The question was at which shear strain between [0001] and [1-100] the mean nearest-neighbour distance of Zr2Hf3C5 (R-3m) reaches 2.311 Å, within 0.003 Å. We answered it with PBEsol calculations in VASP. The possible settings were 0, +1.8, +3.6 and +5.4 %, and runs were restricted to these.

A first run was made at +5.4 % and gave 2.255 Å. After the first run at the end of the range gave too low a value, the only settings left were on one side of it. We ran +1.8 % next. The result was 2.293 Å. Drawing a straight line through the last two results put the target near +0.1 %. The closest setting we could use was 0 %. It gave 2.313 Å. That result met the target of 2.311 Å, and no further runs were made.